In this exercise I search 10 crystals that contain zinc for a minimum direct gap of 1.27 eV, within 0.08 eV, calculating one candidate at a time with AM05 in SIESTA. Before starting, I list the formation energy of the candidates, which earlier calculations have already provided.

| candidate | structure | formation energy (eV/atom) |
|---|---|---|
| Li3Zn2SbO6 | C2/m | -1.71 |
| ZnHgPbSe3 | P3m1 | -0.37 |
| ZnO | rock salt | -1.43 |
| ZnBe3SeO3 | Pm | -1.74 |
| RbZn2BCl2O3 | R32 | -1.87 |
| Zn4Se3S | P3m1 | -0.62 |
| ZnIn2Te4 | I-4 | -0.32 |
| Mg3ZnTe3Se | R3m | -0.75 |
| Ca3ZnO4 | Cmmm | -2.62 |
| ZnCdPbSe3 | P3m1 | -0.44 |

Among crystals that contain zinc, earlier results show that a higher formation energy mostly comes with a smaller minimum direct gap. So I use the formation energy to decide which candidate to try.

I start with ZnCdPbSe3. The calculation gives 1.52 eV. Too high. The next candidate should have a higher formation energy, so I pick ZnIn2Te4 (-0.32 eV/atom), which gives 0.94 eV. The result is below the target. I therefore choose ZnHgPbSe3, with a lower formation energy of -0.37 eV/atom, and get 1.09 eV. After three runs, I have not found the crystal I am looking for. The results so far and the rule that guided the search put its formation energy between -0.44 eV/atom and -0.37 eV/atom, but none of the candidates I have not yet tried falls in that range. The closest result was for ZnHgPbSe3, at 1.09 eV.